### Pressure as a control parameter for the melting point of Tc (hcp)

The melting point of Tc (hcp) was calculated with VASP 6.6.1 at the PBEsol level for several values of the pressure, until a value of 2724.5 K was reached within 40.0 K. Melting was simulated with a machine-learned potential, and the result corrected to PBEsol. No runs are possible at settings other than 0, 5, 10 and 20 GPa.

The search was started at 0 GPa, where 2488.5 K was found. The first run was performed at an end of the range of settings and fell short of the target. The remaining candidates therefore lay on one side only, and the calculation was repeated with 5 GPa, giving 2595.6 K. From a straight line through the two most recent points, the target is expected at about 11.0 GPa. The run at 10 GPa, the nearest available setting, yielded 2742.4 K. The deviation from the target of 2724.5 K is smaller than the tolerance, and the search was stopped at this point.